Which of 9 crystals of space group Cmcm has a maximum zone-centre phonon frequency without LO shift of 497.36 cm⁻¹, within 20.00 cm⁻¹? We calculate the maximum zone-centre phonon frequency without LO shift candidate by candidate with PET-OMat-S in UPET. We take the volume per atom of each candidate from earlier calculations and collect it in the table below.

| candidate | volume per atom (Å³) |
|---|---|
| ZrV2C | 12.94 |
| Ni3SiGe | 12.52 |
| MnFe2Co | 10.22 |
| Cs2PdAs2 | 35.79 |
| CsCu2Br3 | 30.71 |
| MnSO4 | 12.63 |
| MgMn2Se3 | 20.54 |
| FeAsO4 | 12.18 |
| LiSb2 | 24.70 |

Among crystals of space group Cmcm, a larger volume per atom has mostly gone together with a lower maximum zone-centre phonon frequency without LO shift in earlier results, and the search makes use of this.

Candidate one is CsCu2Br3, which yields 170.36 cm⁻¹.

To raise the result, we pick MgMn2Se3, whose volume per atom is smaller at 20.54 Å³. The calculation gives 319.94 cm⁻¹.

Since the result is too low, we go to a smaller volume per atom: ZrV2C, at 12.94 Å³, gives 501.94 cm⁻¹.

That is within the tolerance, so the search has found its crystal.